Among 11 crystals that contain silicon, one with a band gap of 2.810 eV, within 0.200 eV, is sought. Candidates are calculated one at a time with HSE06@PBE in GPAW. Before these calculations, all structures had been relaxed with PBEsol. Known values of mean atomic mass for the candidates:

| candidate | structure | mean atomic mass (u) |
|---|---|---|
| Si5Sn | C2/m | 43.2 |
| HfSi3O8 | C2 | 32.6 |
| Si4GeSnN8 | P1 | 29.7 |
| Si5Sn3 | P-4m2 | 62.1 |
| Li2SiSnCO7 | P2_1/m | 23.7 |
| MgSiAsP | I2_12_12_1 | 39.6 |
| ZnAl2SiN4 | Pm | 25.4 |
| Si3Ge2C3 | Fmm2 | 33.2 |
| Si4GePbN8 | Pm | 36.0 |
| Mg3SiGe2N6 | P31m | 27.5 |
| ZrHfSiGeO8 | I-4 | 41.5 |

The choice is guided by earlier results for crystals that contain silicon: where the mean atomic mass is higher, values of band gap are mostly lower. The first candidate is MgSiAsP, with a band gap of 1.821 eV. Too low. Moving to a lower mean atomic mass, the next candidate is Si4GePbN8 (36.0 u), which yields 2.837 eV. This crystal is the one looked for, found after two runs.